The aim is to identify, among 13 crystals that contain selenium, a crystal whose band gap is 2.90 eV within 0.09 eV. Calculations with HSE06 in the unnamed plane-wave code are performed on one candidate at a time. The atomic positions and cell shapes were taken from earlier relaxations carried out with r2SCAN. For all candidates, the mean atomic mass is available beforehand and appears in the table that follows.

```json
[
  {"candidate": "In8Ge2Sb4SeS (Amm2)", "mean atomic mass (u)": 103.87},
  {"candidate": "InPSe2S2 (C2)", "mean atomic mass (u)": 61.31},
  {"candidate": "Zn4TeSe2S (I-42m)", "mean atomic mass (u)": 72.39},
  {"candidate": "Lu2Se3 (Immm)", "mean atomic mass (u)": 117.37},
  {"candidate": "AlAgTeSe (I2_12_12_1)", "mean atomic mass (u)": 85.36},
  {"candidate": "Zn5Cd2Se7 (R3m)", "mean atomic mass (u)": 78.89},
  {"candidate": "Sc2Se3 (Immm)", "mean atomic mass (u)": 65.37},
  {"candidate": "ZnCdSe2 (P3m1)", "mean atomic mass (u)": 83.93},
  {"candidate": "Zn4TeSe3 (Pm-3m)", "mean atomic mass (u)": 78.25},
  {"candidate": "HfSnSe4 (Imma)", "mean atomic mass (u)": 102.18},
  {"candidate": "InCuSe2 (P-4m2)", "mean atomic mass (u)": 84.08},
  {"candidate": "Zn3TeSeS (Imm2)", "mean atomic mass (u)": 72.46},
  {"candidate": "Cd2Hg2Te3Se (P3m1)", "mean atomic mass (u)": 135.97}
]
```

For crystals that contain selenium, the band gap has been found in most cases to decrease as the mean atomic mass increases, which informs the selection of the next candidate.

The first candidate is HfSnSe4, and its band gap comes out at 0.31 eV. Since the value falls short of the target, the search turns to a crystal with a lower mean atomic mass, namely InPSe2S2 (61.31 u). The result is 2.87 eV. The value lies within the tolerance of the target, and the crystal sought has been identified after two runs.